HfNbN2 (P-6m2): Fermi velocity against pressure

The question is what pressure brings the Fermi velocity of HfNbN2 (P-6m2) to 4.69 ×10⁵ m/s, give or take 0.01 ×10⁵ m/s. It is settled by r2SCAN calculations in Quantum ESPRESSO. The structures used here were relaxed in advance at the PBEsol level. The available settings are 0, 5, 10 and 15 GPa, and no others.

The first run, at 10 GPa, gives 4.84 ×10⁵ m/s.

Too high. The direction is not yet known, so a second run is made at 0 GPa. It gives 4.69 ×10⁵ m/s.

That is within the tolerance, so the search ends here.